Searching among crystals that contain barium for a wanted Debye temperature

My aim was to find a crystal among 10 crystals that contain barium with a Debye temperature of 243.76 K, allowing a deviation of 5.00 K. Each candidate was calculated separately with rev-vdW-DF2 in CP2K 2026.2. The table below lists the volume per atom of each candidate, taken from earlier calculations.

```
candidate         structure  volume per atom (Å³)
BaAl2           cubic Laves                25.997
BaSe3                P4/mbm                27.781
K3BaSe2Br            P4/mmm                41.005
BaPd2P2              I4/mmm                19.344
BaGeO3     cubic perovskite                12.771
BaLiSb                P-6m2                32.045
BaMg2Sb2              P-3m1                33.273
K3BaSe2I             P4/mmm                43.566
BaAl2Te4               I422                35.685
BaLiBi                P-6m2                34.063
```

For crystals that contain barium, earlier results suggest that the Debye temperature is mostly lower when the volume per atom is larger. I used this rule to pick candidates. My first calculation was for BaLiBi, with a result of 185.79 K. Because the result was too low, I looked for a smaller volume per atom and chose BaSe3 at 27.781 Å³. I got 239.61 K. This crystal matches the target of 243.76 K within the tolerance, which ended my search.